### Screening single layers by minimum direct gap

Task: which of 11 single layers has a minimum direct gap of 3.0 eV, within 0.1 eV? We calculate the minimum direct gap with rev-vdW-DF2 in VASP, one candidate at a time. We already know the mean nearest-neighbour distance of every candidate from earlier calculations:

```
candidate   mean nearest-neighbour distance (Å)
Hf4TiSnS12                                2.509
PbC2O4                                    1.421
Ge2Bi2Se5                                 2.844
HfSnO3                                    2.101
CdMoTeO6                                  1.878
ZrS2                                      2.566
GeC                                       1.865
B2AsN                                     1.600
SnBiSbSe4                                 2.903
WMoTeSe3                                  2.571
AlGaO3                                    1.831
```

This rule holds for single layers in earlier results: if the mean nearest-neighbour distance is larger, the minimum direct gap is mostly smaller. It guides the search.

The first candidate is B2AsN. The calculation gives 1.2 eV. The result is too low, so we go to a smaller mean nearest-neighbour distance. The next candidate is PbC2O4 (mean nearest-neighbour distance 1.421 Å). We get 3.0 eV. So this crystal is the one we wanted. We stop.